Using r2SCAN in GPAW, we determine at which thickness of a film with (001) faces the minimum direct gap of CaSO4 (Cmcm) comes to 6.97 eV, within 0.02 eV. The runs were limited to 3.5, 7, 10.5 and 14 Å, and any answer has to be chosen from among these settings.

At 7 Å, the starting point, the result is 6.88 eV. Since the result is too low and a single run gives no direction, the next calculation is at 3.5 Å. The result is 6.17 eV. That moved away from the target. We therefore turn to the other side and try 10.5 Å, obtaining 6.93 eV. Going on in the same direction, the next calculation is at 14 Å. It gives 6.98 eV. The value is within the tolerance, which completes the search after four runs.